**Selecting one of the crystals of space group P-3m1 by its Fermi velocity**

Among 8 crystals of space group P-3m1, we look for a Fermi velocity of 9.510 ×10⁵ m/s. A deviation of up to 0.300 ×10⁵ m/s is accepted. Candidates are calculated one by one with PBEsol, using FLEUR MaX-R8.1. The crystal structures were relaxed beforehand with LDA.

We already have the mean atomic mass for all candidates. They are listed here.

| candidate | mean atomic mass (u) |
|---|---|
| CuPtSn2 | 124.01 |
| Pd3Ir | 127.87 |
| AgAuSn2 | 135.56 |
| HfMoN2 | 75.61 |
| TiMoN2 | 42.96 |
| InAuSn2 | 137.30 |
| TaMoN2 | 76.23 |
| AuPdSn2 | 135.20 |

Earlier results for crystals of space group P-3m1 show that a higher mean atomic mass mostly goes with a higher Fermi velocity. This guides the choice.

We start with TiMoN2. The result is 3.746 ×10⁵ m/s.

The result is below the target. Next: a crystal with a higher mean atomic mass, namely CuPtSn2 (124.01 u). Result: 9.360 ×10⁵ m/s.

This is the crystal we wanted. It took two runs.